At what strain along [010] under uniaxial stress does the volume per atom of TaNbCN (Pmm2) reach 11.39 Å³, within 0.01 Å³? We answer this with calculations using PET-OMat-S in UPET. Only the following settings are available for runs: 0, +1, +2 and +3 %.

At +3 %, the starting point, the result is 11.54 Å³. At this stage the value is too high. Physics helps with the next step: stretching a crystal usually gives it more volume. We therefore choose +1 %, which gives 11.39 Å³. Since this is within the tolerance, the search is finished after two runs.